SnPbO2 (Cmc2_1): the biaxial strain in the (001) plane that gives a minimum direct gap of 1.292 eV within 0.005 eV is sought. Each run uses vdW-DF-C09 in SIESTA. Only 0, +1.5, +3 and +4.5 % are open for calculation.

Starting at 0 %: 1.395 eV. Run one sat at the edge of the available settings and came out too high. With one side left to search, +3 % is next. Result: 1.316 eV. Drawing a line through the last two results gives about +3.9 %. At +4.5 % the result is 1.291 eV. This is within tolerance of the target, so the search ends.